For PbTiO3 (cubic perovskite), we search for the pressure that gives a density of 8.400 g/cm³ within 0.020 g/cm³. The runs use r2SCAN in VASP. Calculations are available only at 0, 4, 8 and 12 GPa.

A first run at 0 GPa yields 8.230 g/cm³. Because pressure raises the density, a result that is too low points to 8 GPa. That setting gives 8.551 g/cm³. A straight line through the last two runs reaches the target at about 4.2 GPa. The nearest available setting is 4 GPa. It gives 8.396 g/cm³. This is within the tolerance of the target, so the search stops.